The search covers 13 crystals of space group C222, of which one with a density of 6.69 g/cm³, to within 0.20 g/cm³, is required. Each candidate is calculated individually with MACE-MPA-0 in MACE.

Known values of the mean atomic mass for all candidates are collected in the table below.

| candidate | mean atomic mass (u) |
|---|---|
| Hf2CoPd3Si4 | 84.75 |
| Al8Cu3Ir | 49.89 |
| ZrPb2O6 | 66.85 |
| Hf3SnO8 | 65.18 |
| V2Zn3Al3 | 47.37 |
| Ti2CO6 | 22.64 |
| ScGe2Sb3Se8 | 84.80 |
| HfTa2VO8 | 59.94 |
| ScNb2AlO8 | 32.15 |
| Ge2SnO6 | 40.00 |
| Ta2CrSi6 | 64.71 |
| CoNiSn8 | 106.73 |
| Cr2WSi6 | 50.70 |

Earlier results for crystals of space group C222 show that those with a higher mean atomic mass mostly have a higher density, and this guides the choice of candidates.

The search begins with Ti2CO6, whose density is calculated to be 2.48 g/cm³. The result lies below the target. A candidate with a higher mean atomic mass is therefore selected, namely Hf3SnO8, at 65.18 u, and its calculation yields 7.62 g/cm³. The last two results, joined by a straight line, point to a mean atomic mass of about 57.48 u. This is best matched among the remaining candidates by HfTa2VO8 (59.94 u), for which the value is 7.38 g/cm³. A straight line through the last two results places the target at a mean atomic mass of about 44.88 u. Of the remaining candidates, V2Zn3Al3 comes closest, with 47.37 u, and gives 5.53 g/cm³. On a linear estimate, the target should be met at a mean atomic mass near 55.25 u. Cr2WSi6, with a mean atomic mass of 50.70 u, is the nearest of the remaining crystals and gives 6.70 g/cm³. This crystal thus satisfies the criterion, and the search ends here.